The question is at which biaxial strain in the (0001) plane the volume per atom of NaNbO3 (R-3) reaches 12.45 Å³, within 0.03 Å³. I answer it with r2SCAN calculations in the unnamed plane-wave code. The set of settings I can compute is fixed to -2, -1, 0, +1 and +2 %, and no other setting can be checked.

My first calculation is at -1 %, with a result of 12.63 Å³.

The result so far is too high. Since stretching a crystal usually gives it more volume, I move to -2 %, which gives 12.46 Å³. The result lies within the tolerance. I end the search after two runs.